Searching point defects in crystals that contain scandium for a given maximum gap near the Fermi level

We're looking among 10 point defects in crystals that contain scandium for one with a maximum gap near the Fermi level of 0.827 eV, to within 0.100 eV. We work through them one by one, using r2SCAN in VASP.

From earlier calculations we already know the distance to the site's neighbours for every candidate. The table lists them.

```
candidate  crystal structure                      defect  mean distance to neighbours (Å)
YSc2In2N5                R3m                       5% Si                           2.4988
Sc2SiGeO7                 Cm                     4.76% N                           1.7278
Sc3InN4                 P2/c  Al-doped, cell of 32 atoms                           2.1935
ScIn5N6                   R3   S-doped, cell of 24 atoms                           2.5446
Sc2InN3               I4/mmm  Zr-doped, cell of 30 atoms                           2.2566
Y2ScGaN4                R-3m                      25% Ca                           2.4725
Sc2TaNbO8                 P2  Cd-doped, cell of 24 atoms                           2.2454
Y2Sc3N5                 Immm   C-doped, cell of 30 atoms                           2.3512
NaScO2              I4_1/amd  Lu-doped, cell of 32 atoms                           2.2429
ScGa5N6                   R3   O-doped, cell of 24 atoms                           2.0423
```

So to pick the next candidate, we lean on what earlier results show for point defects in crystals that contain scandium: those with a larger distance to the site's neighbours mostly have a smaller maximum gap near the Fermi level.

The first candidate is O-doped ScGa5N6, which gives 2.163 eV. The value being too high, the search turns to Zr-doped Sc2InN3, which has a larger distance to the site's neighbours (2.2566 Å). Its calculated value is 0.862 eV. That's within the tolerance of the target, so we have found our crystal.